Screening crystals of four elements for transverse speed of sound

Among 11 crystals of four elements, the one sought has a transverse speed of sound of 2.0 km/s, allowing 0.1 km/s. Its transverse speed of sound is obtained candidate by candidate with MACE-MPA-0+D3(BJ) in MACE 0.3.16.

Below, the candidates appear with their mean atomic mass, which is known in advance.

```json
[
  {"candidate": "Ag2HgSiTe4", "structure": "I-42m", "mean atomic mass (u)": 119},
  {"candidate": "NaCaIn3P4", "structure": "P-43m", "mean atomic mass (u)": 59},
  {"candidate": "Ba2HfTiO6", "structure": "P4/mmm", "mean atomic mass (u)": 60},
  {"candidate": "Ba2ZrSnO6", "structure": "P4/mmm", "mean atomic mass (u)": 58},
  {"candidate": "K5NaSb2O8", "structure": "P2", "mean atomic mass (u)": 37},
  {"candidate": "Al4As3PO16", "structure": "I-4", "mean atomic mass (u)": 26},
  {"candidate": "InAgTeS", "structure": "P1", "mean atomic mass (u)": 96},
  {"candidate": "KLaAu4O8", "structure": "I-4", "mean atomic mass (u)": 78},
  {"candidate": "Al2GaBSb4", "structure": "Pm", "mean atomic mass (u)": 78},
  {"candidate": "MgZnHgTe3", "structure": "Cm", "mean atomic mass (u)": 112},
  {"candidate": "LaTaGe2O8", "structure": "I-4m2", "mean atomic mass (u)": 49}
]
```

Within crystals of four elements, earlier results link a higher mean atomic mass to a lower transverse speed of sound in most cases, which guides the choice of candidates.

K5NaSb2O8 comes first. Its transverse speed of sound is 2.6 km/s. With the result too high, Ba2ZrSnO6 is chosen for its higher mean atomic mass of 58 u. It returns 3.6 km/s. Against expectation, the result for Ba2ZrSnO6 moves away from the target, so mean atomic mass is not the only influence. Since the result exceeds the target, MgZnHgTe3 follows, its mean atomic mass being higher at 112 u. The result is 1.6 km/s. The last two points, taken on a straight line, suggest a mean atomic mass of about 101 u. The best remaining match is InAgTeS, with 96 u, and its result is 1.4 km/s. Contrary to the rule of thumb, InAgTeS lands further from the target. Other factors besides mean atomic mass play a part. With the result too low, KLaAu4O8 is chosen for its lower mean atomic mass of 78 u. It returns 2.0 km/s. With this result, the crystal sought has been found, and the search stops after five runs.